Locating a crystal with a specified transverse speed of sound among crystals that contain indium

The question was which of 10 crystals that contain indium had a transverse speed of sound of 2.9 km/s, within 0.1 km/s. The transverse speed of sound was calculated for one candidate at a time with PET-OMAD-S in UPET 0.3.1. Values of the mean nearest-neighbour distance for all candidates came from earlier calculations and are shown below.

```
candidate	structure	mean nearest-neighbour distance (Å)
GaIn3Sb3As	Amm2	2.6881
Ga3InP4	P-4m2	2.3847
Al3InP4	R3m	2.3835
Al3InAs4	R3m	2.4748
YGaIn2N4	I4/mmm	2.1615
AlIn3Sb2P2	Amm2	2.5590
Al3In3AsP5	Cm	2.4202
YScInN3	I4mm	2.2571
InAs	NiAs type	2.8478
AlIn7Sb3As2P3	Pm	2.5616
```

For crystals that contain indium, a larger mean nearest-neighbour distance had mostly coincided with a lower transverse speed of sound in earlier results, so candidates were selected with this in mind.

The calculation for YGaIn2N4, the first candidate, gave 3.7 km/s.

Since the result was too high, the next candidate was chosen with a larger mean nearest-neighbour distance. This was Al3InP4 (2.3835 Å), which gave 3.5 km/s.

The value exceeded the target, and AlIn3Sb2P2, whose mean nearest-neighbour distance of 2.5590 Å was larger, was calculated next. It gave 2.2 km/s.

Based on a linear estimate from the last two results, the target corresponded to a mean nearest-neighbour distance of about 2.4645 Å. Next came Al3InAs4, the nearest remaining candidate (2.4748 Å), which gave 2.7 km/s.

A linear estimate from the last two results put the target near a mean nearest-neighbour distance of 2.4411 Å. The closest remaining candidate was Al3In3AsP5 (2.4202 Å), which gave 2.9 km/s.

This crystal therefore matched the target of 2.9 km/s, and the search was complete after five runs.